Question: which strain along [010] under uniaxial stress brings the mean nearest-neighbour distance of ZrNb5 (P2/m) to 2.7845 Å, within 0.0020 Å? We use MACE-MPA-0 calculations in MACE to find out. The available settings are -0.75, 0, +0.75 and +1.5 %. No other values can be used.

The search starts at 0 %, with a result of 2.7965 Å. Too high. With only one run, the direction is unknown. So we try +1.5 % next and get 2.7719 Å. We draw a straight line through the last two results. It meets the target at about +0.73 %. We run at +0.75 %, the closest setting we have, and get 2.7840 Å. This lies within the tolerance. The search took three runs.

All runs are collected in the following table, in the order in which they were made.

```
strain (%)  mean nearest-neighbour distance (Å)
0                                        2.7965
1.5                                      2.7719
0.75                                     2.7840
```